# Finding the strain along [0001] under uniaxial stress that gives AlSn (WC type) a chosen density

Using r2SCAN in the unnamed code, we look for the strain along [0001] under uniaxial stress that brings the density of AlSn (WC type) to 4.98 g/cm³, within 0.01 g/cm³. We can run calculations at -4.5, -3, -1.5 and 0 % and at no other settings.

The search begins with a run at 0 %, giving 4.89 g/cm³.

So far the result is too low, and we know that stretching a crystal usually lowers its density. That points to −3 % as the next setting. It gives 4.98 g/cm³. The result lies within the tolerance, which ends the search after two runs.